The goal is to find the pressure at which the lattice parameter c for ZnSnO2 (P4mm) comes to 3.9247 Å, within 0.0300 Å. I ran rev-vdW-DF2 calculations in VASP at several settings. We can only run at 0, 2, 4 and 6 GPa, which means the closest match among those is the best we can report.

I started at 0 GPa and got 4.5765 Å. The value so far is too high. Since pressure usually shortens the lattice parameters, the next setting to try is 2 GPa, which gave 4.2516 Å. A straight-line fit to the last two runs points to about 4.0 GPa. The nearest setting is 4 GPa, with a result of 4.0606 Å. Going by a straight line through the previous two points, the target should be near 5.4 GPa. At 6 GPa, the nearest setting on offer, the result is 3.9326 Å. That's within the tolerance, so the search is done.

All of the runs mentioned so far are collected here, oldest first:

\begin{tabular}{lr}
\hline
pressure (GPa) & c (Å) \\
\hline
0 & 4.5765 \\
2 & 4.2516 \\
4 & 4.0606 \\
6 & 3.9326 \\
\hline
\end{tabular}